## Which of the crystals that contain nickel has the required maximum zone-centre phonon frequency without LO shift

Exercise: which of 15 crystals that contain nickel has a maximum zone-centre phonon frequency without LO shift of 235 cm⁻¹, within 9 cm⁻¹? The maximum zone-centre phonon frequency without LO shift is calculated one candidate at a time with PET-OMat-S in UPET 0.3.1. Earlier calculations give the following values of mean nearest-neighbour distance for the candidates.

| candidate | mean nearest-neighbour distance (Å) |
|---|---|
| MnNi4Pt2Ru (Pmm2) | 2.5718 |
| Al2NiCu (P-6m2) | 2.5007 |
| Ni3Cu3Si2 (R-3m) | 2.4218 |
| Ta3AlNi8 (R3m) | 2.5004 |
| Mn2Ni9Pt (P4/mmm) | 2.5175 |
| In2NiAg (F-43m) | 2.8899 |
| Y2Ni2SiTe (R3m) | 2.6158 |
| Co2Ni2Si7Sn (Fmm2) | 2.3214 |
| TiNiSiGe (Pm) | 2.4243 |
| In4NiPd (P4/mmm) | 2.7287 |
| MnFe2Ni12Pd (R-3m) | 2.5022 |
| NiRu3Si3Ge (Pm) | 2.4078 |
| TaFeNiPt (P4mm) | 2.6057 |
| CoNiPdWSi8 (R3m) | 2.3706 |
| CoNiIrSi6 (Imm2) | 2.3445 |

For crystals that contain nickel, earlier results indicate that the maximum zone-centre phonon frequency without LO shift is mostly lower where the mean nearest-neighbour distance is larger. The choice of candidates follows this trend. For Co2Ni2Si7Sn, the first candidate, the calculation gives 390 cm⁻¹. The result exceeds the target. We therefore choose TaFeNiPt, whose mean nearest-neighbour distance is larger (2.6057 Å), and obtain 234 cm⁻¹. Since this agrees with the target 235 cm⁻¹, the crystal sought has been found.